Selecting from crystals of 5 elements by band gap

Among 10 crystals of 5 elements, the aim is a band gap of 1.784 eV within 0.060 eV. Candidates are calculated one after another with vdW-DF-C09 in SIESTA. Before these calculations, all structures had been relaxed with PBE. Known values of mean atomic mass for all candidates:

\begin{tabular}{lrr}
\hline
candidate & structure & mean atomic mass (u) \\
\hline
NaLaTi4Pb2O12 & P-42m & 48 \\
Sr4ZrHfTi2O12 & I4/mmm & 45 \\
NaSc3HgSb2As2 & Cmm2 & 84 \\
NaSc3HgSbAs3 & R3m & 78 \\
Al5GaSb2As3P & Pm & 59 \\
Ba2NaLaTi4O12 & P4/mmm & 41 \\
Al5GaSb3As2P & Pm & 63 \\
Ba4Zr2SnPbO12 & I4/mmm & 62 \\
Al5GaSb4AsP & Pm & 66 \\
NaSc3HgSb3As & R3m & 89 \\
\hline
\end{tabular}

Among crystals of 5 elements, a higher mean atomic mass has mostly gone with a smaller band gap in earlier results, and the search uses this as a guide. Starting with Al5GaSb3As2P, the calculation gives 0.528 eV. With the value below the target, Ba2NaLaTi4O12 is tried next for its lower mean atomic mass of 41 u. The result is 1.740 eV. With this crystal found, the search is complete after two runs.